The task is to identify, among 15 crystals that contain caesium, a crystal whose band gap equals 3.628 eV within 0.200 eV. Calculations are performed with HSE06 in VASP for one candidate at a time. The structures used here were not relaxed in the present calculations but had previously been relaxed with PBE. For every candidate the mean atomic mass is known in advance, and it is given in the table below.

\begin{tabular}{lrr}
\hline
candidate & structure & mean atomic mass (u) \\
\hline
Cs2K2Ag2BiSb & Pm & 111.31 \\
Cs2PbCl6 & Fm-3m & 76.19 \\
CsCu3O2 & P-3m1 & 59.26 \\
Cs2SnPbICl5 & Pmmm & 89.59 \\
Cs5NaSe3 & P-62m & 102.72 \\
CsH & CsCl type & 66.96 \\
Cs2Sn2I3Br3 & Pmmm & 112.37 \\
CsCuI3 & P6\_3/mmc & 115.43 \\
CsK3Ag2BiSb & Pm & 99.59 \\
CsCl & CsCl type & 84.18 \\
Cs2GaTlCl3F3 & R3m & 70.33 \\
CsCdF3 & cubic perovskite & 60.46 \\
Cs2HfI6 & Fm-3m & 133.97 \\
Cs3TiF7 & P4/mbm & 52.69 \\
Cs2Te & antifluorite & 131.14 \\
\hline
\end{tabular}

The choice of candidate follows a trend seen in earlier results for crystals that contain caesium: where the mean atomic mass is higher, the band gap is mostly smaller. We begin with Cs2SnPbICl5, and the calculation gives 1.946 eV. Since the result lies below the target, we turn to a crystal with a lower mean atomic mass, namely CsCdF3 at 60.46 u. It gives 5.291 eV. By a straight line through the last two results, the target lies near a mean atomic mass of 74.94 u. Cs2PbCl6 comes closest among the rest (76.19 u) and gives 2.475 eV. The straight line through the last two results hits the target near 69.75 u in mean atomic mass. Of the crystals left, Cs2GaTlCl3F3 is nearest, with 70.33 u. It comes out at 2.075 eV. For Cs2GaTlCl3F3 the result departs from the target instead of approaching it, so the mean atomic mass cannot be all that matters. The search goes on from here. Because the last result is too low, we move to CsH, whose mean atomic mass of 66.96 u is lower. The calculation yields 3.547 eV. With this value inside the tolerance, the crystal sought has been found, and the search ends after five runs.